Calculations with AM05 in SIESTA are used to find the share of Se replaced by S at which MgCd4HgSe6 (Cm) attains a density of 5.214 g/cm³, to within 0.040 g/cm³. Runs can be carried out at 0, 33.3, 50, 83.3 and 100 %, and at no other setting.

A first calculation at 83.3 % yields 4.952 g/cm³. The value is below the target, but one result cannot show how the setting should change. A second run at 33.3 % gives 5.337 g/cm³. A straight line through the last two runs reaches the target at about 49 %. The nearest available setting is 50 %, which gives 5.216 g/cm³. This satisfies the tolerance, which concludes the search.